Pressure as a control on the mean nearest-neighbour distance of CdS (wurtzite)

This search targets a mean nearest-neighbour distance of 2.4996 Å, within 0.0040 Å, for CdS (wurtzite). The variable is the pressure, and Stillinger-Weber calculations in LAMMPS 22 Jul 2025 supply each value. Only the settings 0, 2, 4 and 6 GPa enter the calculations, so the answer must come from among them.

At 0 GPa, the first calculation yields 2.5266 Å.
The value so far is too high. Since pressure usually brings the atoms closer together, the search moves to 4 GPa, which gives 2.4764 Å.
Drawing a straight line through the two latest results puts the target near 2.2 GPa. At 2 GPa, the closest setting on offer, the result is 2.5004 Å.
With this result inside the tolerance, the search concludes.